## Screening crystals of three elements by minimum direct gap

Which of 9 crystals of three elements has a minimum direct gap of 0.4 eV, within 0.1 eV? We calculate the minimum direct gap for one candidate at a time, using r2SCAN+D3(BJ) in VASP.

Earlier calculations provide a useful starting point. The table lists the formation energy of every candidate.

```
candidate  structure  formation energy (eV/atom)
MoTeSe          C2/m                       -0.52
WMo3S8            Cm                       -1.04
LiSbTe2         R-3m                       -0.52
PtSn2S6         C2/m                       -0.57
Zr3Se4S2       P-3m1                       -1.67
Hf3SeS5           R3                       -1.84
Sb4Se3S3        P2/m                       -0.28
CdPbTe2          R3m                       -0.28
In5BiTe9          Cm                       -0.36
```

For crystals of three elements, earlier results suggest a pattern. Where the formation energy is higher, the minimum direct gap is mostly smaller. We let this guide the search. The first candidate is Hf3SeS5, which gives 1.8 eV. The value is above the target. We therefore choose Sb4Se3S3, which has a higher formation energy of -0.28 eV/atom, and obtain 0.3 eV. The result lies within the tolerance, so we have found the crystal we wanted after two runs.